The question is at which pressure the lattice parameter a of GeO2 (rutile) reaches 4.48 Å, within 0.01 Å. Calculations with MACE-MPA-0 in MACE answer it. The permitted settings are 0, 3, 6, 9 and 12 GPa. Runs at other settings are not possible.

At 12 GPa the result is 4.39 Å. The value so far is too low. It is known that pressure usually shortens the lattice parameters. The next setting is chosen on the side this points to. That setting is 9 GPa. It gives 4.41 Å. Drawing a straight line through the last two results gives about −1.5 GPa. The closest setting available is 0 GPa. It yields 4.48 Å. The result matches the target of 4.48 Å within the tolerance. The search stops after three runs.

Every run is listed in the table that follows. The rows keep the order in which the runs were made.

```
pressure (GPa)  a (Å)
12               4.39
9                4.41
0                4.48
```